Dependence of the uniaxial stress of Mg2CuGeO4 (Cm) on strain along [001] under uniaxial stress

For Mg2CuGeO4 (Cm), we seek the strain along [001] under uniaxial stress at which the uniaxial stress comes to 0.75 GPa within 0.20 GPa, using optB88-vdW calculations in SIESTA. Calculations are available only at -1.5, -0.75, +0.75 and +1.5 %, so the answer must be chosen from these settings.

A first calculation at +1.5 % yields 1.61 GPa. Because more stretching needs more tensile stress, a value that is too high calls for a move to -0.75 %. That setting gives -0.81 GPa. A straight line through the two latest results gives about +0.70 % for the target. The nearest available setting, +0.75 %, yields 0.82 GPa. The result is within the tolerance, which ends the search after three runs.